My aim in this section is to find the biaxial strain in the (0001) plane at which TiNb3Al2C2 (P-3m1) attains a mean nearest-neighbour distance of 2.336 Å, to within 0.001 Å. The calculations were done with PET-OMAD-S, using UPET. The available data are limited to the settings -2, -1, 0, +1 and +2 %.

At 0 %, the starting point, the result is 2.322 Å. The search has so far produced a value that is too low. As stretching a crystal usually moves its atoms apart, the setting to try next is +2 %. Its result is 2.336 Å. This lies within the tolerance of the target, so I end the search here, after two runs.